To find the biaxial strain in the (001) plane at which SiGe (zinc blende) has a volume per atom of 22.25 Å³ (within 0.04 Å³), I ran a series of PBE calculations with VASP. The choice is restricted to -0.75, 0, +0.75 and +1.5 %, since those are the only settings at which runs can be made.

A first calculation at 0 % comes out at 21.91 Å³. At this point the result is too low. We know that stretching a crystal usually gives it more volume, so the search moves to +0.75 %, and that run gives 22.12 Å³. From a straight line through the last two runs, the target should be met at around +1.21 %. The closest setting is +1.5 %, and it gives 22.33 Å³. The target of 22.25 Å³ lies between the results for +0.75 % and +1.5 %, which are neighbouring settings, but neither result is within the tolerance. The closest is +1.5 % at 22.33 Å³, and a straight line between the two results would reach the target at about +1.21 %.